The task is to find which of 13 crystals that contain cadmium has a maximum zone-centre phonon frequency without LO shift of 172.8 cm⁻¹, within 7.0 cm⁻¹. The maximum zone-centre phonon frequency without LO shift is calculated for one candidate at a time with AM05 in SIESTA 5.4.2. The candidates and their mean nearest-neighbour distance, as obtained in earlier calculations, are as follows.

```
candidate      structure  mean nearest-neighbour distance (Å)
Cd2NiAuPb2          F222                                2.829
NaCd3         Cu3Au type                                3.141
Na2Cd3Te4          P-43m                                2.893
CdTe         zinc blende                                2.837
YCdAu2           Heusler                                2.959
ZnCdSe2            P-4m2                                2.524
KCdSb             P4/nmm                                3.139
ZnCd3Te2Se2         P3m1                                2.674
CdCuS2              P3m1                                2.334
GaCd3N             Pm-3m                                2.471
CdPbSeS              R3m                                2.828
BaCd2S3             Cmmm                                2.635
Cd2AsF             P-6m2                                2.586
```

Earlier results for crystals that contain cadmium show that those with a larger mean nearest-neighbour distance mostly have a lower maximum zone-centre phonon frequency without LO shift. This trend guides the choice of candidates here.

For Cd2AsF, the first candidate, the calculation gave 253.3 cm⁻¹. The value lies above the target. The next calculation was for Na2Cd3Te4, which has a larger mean nearest-neighbour distance (2.893 Å), and the result was 234.0 cm⁻¹. Too high. Following the rule of thumb, KCdSb was chosen next for its larger mean nearest-neighbour distance of 3.139 Å, and it gave 149.8 cm⁻¹. The result falls short of the target. The next candidate is therefore YCdAu2, whose mean nearest-neighbour distance is smaller at 2.959 Å. Its result was 170.4 cm⁻¹. The result matches the target of 172.8 cm⁻¹, so this is the crystal that was looked for. The search took four runs.